Among 10 crystals of space group P222, I wanted to find one with a mean nearest-neighbour distance of 2.536 Å, allowing 0.009 Å. Rather than calculating all of them, I computed the mean nearest-neighbour distance with MACE-MPA-0 in MACE 0.3.16 for one candidate after another.

The following table shows the mean atomic mass for each candidate, known in advance.

| candidate | mean atomic mass (u) |
|---|---|
| KCuHgI4 | 115.83 |
| CuAgHgI4 | 125.66 |
| HfTiNbGeO8 | 43.32 |
| CuAuHgI4 | 138.39 |
| CsRbY2Cd2N4 | 67.70 |
| LiCuHgI4 | 111.24 |
| ScInCdSe4 | 84.01 |
| GaInCdTe4 | 115.34 |
| GaInCdSe4 | 87.55 |
| NaCuHgI4 | 113.53 |

To choose among the candidates, I rely on a trend seen in earlier results for crystals of space group P222: where the mean atomic mass is higher, the mean nearest-neighbour distance is mostly larger as well.

1. The first candidate is CuAuHgI4, with a mean nearest-neighbour distance of 2.700 Å.
2. This is too high, so I turned to a crystal with a lower mean atomic mass: GaInCdTe4, whose mean atomic mass is 115.34 u. It gives 2.741 Å.
3. The result for GaInCdTe4 does not follow the rule of thumb and lies further from the target. The mean atomic mass is therefore not the only factor, and I continue. As the value is too high, I went on to GaInCdSe4, whose mean atomic mass of 87.55 u is lower. The calculation gives 2.530 Å.

This crystal is the one sought, and three runs were enough to find it.